# Screening crystals that contain arsenic for a target band gap

Among 11 crystals that contain arsenic, we seek one whose band gap equals 4.53 eV within 0.06 eV, evaluating the candidates one after another with PBE in Quantum ESPRESSO. The crystal structures used here had been relaxed beforehand with a different method, PBEsol. The candidates and their known mean atomic mass are listed below.

\begin{tabular}{lrr}
\hline
candidate & structure & mean atomic mass (u) \\
\hline
Al4AsP3 & P-43m & 34.47 \\
Al5AsP4 & I-4 & 33.37 \\
In5As2P3 & I-4m2 & 81.69 \\
AlAs & rock salt & 50.95 \\
NaMnAs & P4/nmm & 50.95 \\
NbSiAs & P4/nmm & 65.30 \\
AlInAs2 & R3m & 72.91 \\
Cr2AlAs & P2\_1 & 51.47 \\
TiSiAs2O & Cm & 48.36 \\
AlAsO4 & I-4 & 27.65 \\
InBAs2 & P3m1 & 68.87 \\
\hline
\end{tabular}

The choice of candidates was guided by earlier results for crystals that contain arsenic, in which a higher mean atomic mass mostly came with a smaller band gap.

Starting with NbSiAs, the calculated band gap is 0.00 eV.

This is too low, so a crystal with a lower mean atomic mass comes next: AlAsO4, whose mean atomic mass is 27.65 u. It gives 4.51 eV.

Its value matches the target of 4.53 eV within the tolerance, so this crystal is the one the search was looking for.